For CO2 (rutile), we seek the pressure that yields a maximum zone-centre phonon frequency without LO shift of 2315 cm⁻¹ to within 1 cm⁻¹, by means of rVV10 calculations in VASP. Runs are available exclusively at 0, 2, 4 and 6 GPa, and no intermediate settings were examined.

Starting at 0 GPa, we obtain 2304 cm⁻¹. Because the first run, performed at the limiting setting, fell short of the target, the search is confined to one side, and 2 GPa is evaluated next, yielding 2309 cm⁻¹. A linear estimate based on the last two runs places the target near 4.4 GPa. The closest setting available is 4 GPa, which yields 2315 cm⁻¹. Agreement with 2315 cm⁻¹ is thus achieved within the tolerance, concluding the search after three runs.

For reference, the complete set of runs is given below in order of execution.

```
pressure (GPa)  max. phonon at Γ, no LO shift (cm⁻¹)
0                                               2304
2                                               2309
4                                               2315
```